My goal was to find, among 12 crystals that contain palladium, one whose net spin moment per atom comes to 1.16 μB within 0.04 μB. I ran PBEsol calculations in the unnamed code for one candidate at a time.

For each candidate, the density of states near the Fermi level is known from calculations done before:

```
candidate   structure  DOS within 0.2 eV of the Fermi level (states/eV per atom)
Fe3CoCuPd        Amm2                                                      0.672
Fe2Ni4PdIr       Pmmm                                                      0.908
NiPd           P4/mmm                                                      1.608
Co3Ni3Pd          R3m                                                      1.139
Ni5Pd2Pt       P4/mmm                                                      1.589
Fe2Ni4PdPt       Pmmm                                                      0.809
Co2NiPd          R-3m                                                      1.192
Ni4Pd            R-3m                                                      1.629
Co2Ni2PdPt       P3m1                                                      1.181
CoPd2Rh          C2/m                                                      1.327
MnFe2Ni4Pd       Pmmm                                                      0.890
Ni3Pd           Fm-3m                                                      1.619
```

The choice was guided by earlier results on crystals that contain palladium: those with a higher density of states near the Fermi level mostly have a smaller net spin moment per atom.

1. I started with MnFe2Ni4Pd, whose net spin moment per atom came out at 1.50 μB.
2. Too high. Next I took Co2NiPd, whose density of states near the Fermi level is higher (1.192 states/eV per atom), and got 1.05 μB.
3. A straight line through the last two results puts the target at a density of states near the Fermi level of about 1.118 states/eV per atom. Of the crystals left, Co3Ni3Pd comes nearest (1.139 states/eV per atom), and it gave 1.04 μB.
4. Co3Ni3Pd went the wrong way, contrary to what I expected from its density of states near the Fermi level. So density of states near the Fermi level is only part of the picture, and I continued. As the last result was too low, the search moved to a lower density of states near the Fermi level and took Fe2Ni4PdIr (0.908 states/eV per atom), giving 1.17 μB.

So this is the crystal I was looking for, and I stopped after four runs.